Suppose we need the minimum direct gap of Mg2TiO4 (P4_122) to be 3.493 eV, to within 0.004 eV. At which biaxial strain in the (001) plane does that happen? Calculations with LDA in Quantum ESPRESSO 7.5 can tell us. You cannot pick any value you like here. Runs are possible at -4.5, -3, -1.5 and 0 %, and at no other settings.

To begin, a run at 0 % yields 3.522 eV. The first run already used a setting at the end of the range, and its value came out too high. That leaves only the settings on one side of it, so the next run uses −3 %. It gives 3.491 eV. We are now within the tolerance, which ends the search after two runs.